Which pressure brings ZnTe (zinc blende) to the wanted maximum zone-centre phonon frequency without LO shift

You wanted to know at which pressure ZnTe (zinc blende) has a maximum zone-centre phonon frequency without LO shift of 192.32 cm⁻¹, to within 1.00 cm⁻¹. I ran PBE in VASP 6.6.1 at several settings to find out. The setup allows runs at 0, 1, 2 and 4 GPa, but not at any other setting.

At 0 GPa, the first result was 169.35 cm⁻¹.

Because the starting run was at the edge of the settings and fell short, the candidates narrowed to one side. Running 2 GPa gave 181.74 cm⁻¹.

The last two runs, joined by a straight line, point to roughly 3.7 GPa. I used 4 GPa, the closest available, and it gave 192.13 cm⁻¹.

With that, the target of 192.32 cm⁻¹ is met within the tolerance, and the search is done.